**Which of the crystals of space group C2/m reaches a target minimum direct gap**

Among 13 crystals of space group C2/m, we look for a crystal whose minimum direct gap equals 2.39 eV within 0.07 eV. Each candidate is calculated in turn with rev-vdW-DF2 in CP2K 2026.2. The structures come from a prior relaxation with PBE+D3(BJ). The table collects the mean atomic mass of the candidates, which we know before starting.

```
candidate	mean atomic mass (u)
PtSnS4	73.7
ZrHf2Se2S4	81.6
ZrHfS4	66.3
Li2Nb4O11	33.0
Hf3Se2S4	91.3
ZrHf2Se6	102.4
ZnPS3	38.5
PtSnSe2S2	89.3
ZrHfN2Cl2	61.4
Pt2SnSe6	109.2
WMoSe4	99.3
Zr2HfS6	61.5
As2Se3	77.4
```

Among crystals of space group C2/m, a higher mean atomic mass mostly goes with a smaller minimum direct gap in earlier results. We use this trend to choose the next candidate.

1. For Hf3Se2S4, the first candidate, we obtain a minimum direct gap of 0.91 eV.
2. Being below the target, this points to a crystal with a lower mean atomic mass, and ZnPS3, at 38.5 u, yields 2.37 eV.

This crystal therefore matches the target of 2.39 eV, and the search stops after two runs.